The task is to pick, from 12 point defects in crystals that contain zinc, one with a change in volume per atom of 1.933 %, allowing 0.200 % either way. The change in volume per atom of each candidate is calculated with rigid-ion Morse in LAMMPS 22 Jul 2025, one at a time.

We begin with what earlier calculations tell us: the distance to the site's neighbours of every candidate, shown in the table below.

| candidate | crystal structure | defect | mean distance to neighbours (Å) |
|---|---|---|---|
| Mg3Zn5O8 | Amm2 | 10% Ni | 1.976 |
| MgZnGe2O6 | R3 | Si-doped, cell of 40 atoms | 1.843 |
| ZnO | zinc blende | Mn-doped, cell of 54 atoms | 2.050 |
| Zn2SiO4 | I-42d | Sn-doped, cell of 28 atoms | 1.906 |
| TiZn2O4 | P4_322 | Zr-doped, cell of 28 atoms | 2.068 |
| MgZn3O4 | I-42m | Ni-doped, cell of 32 atoms | 1.976 |
| TiZnO3 | R3c | Zr-doped, cell of 40 atoms | 2.058 |
| Mg3ZnGe2O8 | R-3m | Si-doped, cell of 28 atoms | 1.635 |
| MgZnO2 | P3m1 | Mn-doped, +3% biaxial strain in the (0001) plane, cell of 36 atoms | 2.087 |
| ZnSiO3 | R-3 | 25% Sn | 2.002 |
| Zn3CoO4 | Pm | Mg-doped, cell of 32 atoms | 1.986 |
| ZnAl2O4 | spinel | Co-doped, cell of 28 atoms | 1.936 |

A useful guide here comes from earlier results for point defects in crystals that contain zinc. In these, a larger distance to the site's neighbours is mostly found together with a larger change in volume per atom, and we chose candidates accordingly.

1. First we calculate Zr-doped TiZn2O4, which gives 2.516 %.
2. That is too high. The next candidate should have a smaller distance to the site's neighbours, so we choose Mn-doped ZnO, with 2.050 Å, and obtain 0.637 %.
3. That lies below the target, so we move to Zr-doped TiZnO3, which has a larger distance to the site's neighbours of 2.058 Å. The calculation gives 1.902 %.

This is the crystal we were looking for, so the search ends here after three runs.